### Searching crystals of space group P2_1/m for a target mean nearest-neighbour distance

Which of 10 crystals of space group P2_1/m has a mean nearest-neighbour distance of 1.942 Å, to within 0.040 Å? We calculate the mean nearest-neighbour distance one candidate at a time with AM05 in SIESTA.

Below, each candidate is shown with its mean atomic mass, which is known beforehand.

```
candidate,mean atomic mass (u)
GeSn2N4,52
KClO3,25
KIO3,43
PdPtSiGe,101
KBrO3,33
CsPH2O4,29
RbPH2O4,23
Pt2SiGe,123
Zr2TaNbN4,64
NiPtSiGe,89
```

The choice is guided by a trend seen in earlier results for crystals of space group P2_1/m: a higher mean atomic mass mostly means a larger mean nearest-neighbour distance.

For CsPH2O4, the first candidate, the mean nearest-neighbour distance is 1.478 Å.

We need a higher value, so we choose Zr2TaNbN4 with its higher mean atomic mass of 64 u. It gives 2.207 Å.

A straight line through the last two points reaches the target at a mean atomic mass near 51 u. The best match left is GeSn2N4, with a mean atomic mass of 52 u, which gives 1.942 Å.

This crystal is the one we were looking for.